## The volume per atom of Se (C2/m) as a function of pressure

We look for the pressure at which the volume per atom of Se (C2/m) reaches 21.84 Å³, within 0.03 Å³, using PBE+D3 in CP2K 2026.2. The available settings are 0, 0.5, 1 and 2 GPa, and runs are limited to these.

The first run, at 0 GPa, gives 22.54 Å³. Next comes 0.5 GPa, chosen because pressure lowers the volume per atom and the value so far is too high. This run gives 22.36 Å³. From a straight line through the two latest results, the target should lie near 1.94 GPa. The closest setting, 2 GPa, gives 21.86 Å³. The search ends at 2 GPa with 21.86 Å³, after three runs.